The search looks among 8 sheets that contain platinum for one with an ionisation energy of 5.533 eV, within 0.030 eV. Each candidate is calculated in turn with PBE in SIESTA. The following table shows the band gap for each candidate, taken from earlier calculations.

```
candidate   band gap (eV)
HfPtSe4              0.88
ZrHfPt2Se8           0.87
PtSn3S8              1.59
PtSnSe2S2            0.81
ZrPtSn2S8            1.05
TiPtSe2S2            0.23
PtSnSe4              0.85
HfPtSe2S2            0.50
```

The search was guided by earlier results for sheets that contain platinum. In these, the ionisation energy is mostly higher where the band gap is larger.

First, ZrPtSn2S8 is tried. It gives an ionisation energy of 6.439 eV.

This exceeds the target. TiPtSe2S2 is chosen next, since its band gap of 0.23 eV is smaller. The result is 5.539 eV.

This crystal is therefore the one sought.